### Dependence of the volume per atom of BaMgC2O6 (R-3c) on pressure

This search determines the pressure that brings the volume per atom of BaMgC2O6 (R-3c) to 10.273 Å³ (tolerance 0.090 Å³). Each run is a PET-OMAD-S calculation in UPET. Runs are available only at 0, 4, 8, 12 and 16 GPa.

We begin at 0 GPa and obtain 12.175 Å³. Because pressure lowers the volume per atom, a value that is too high calls for a move toward 8 GPa. That run gives 11.046 Å³. The last two results, joined by a straight line, point to about 13.5 GPa. We run the nearest available setting, 12 GPa, and obtain 10.655 Å³. From the last two runs, a straight line places the target at roughly 15.9 GPa, so the nearest available setting, 16 GPa, is run next and gives 10.335 Å³. The result matches the target of 10.273 Å³ within the tolerance, so the search stops after four runs.

All runs are collected in the following table, in the order of calculation.

```
pressure (GPa)  volume per atom (Å³)
0                             12.175
8                             11.046
12                            10.655
16                            10.335
```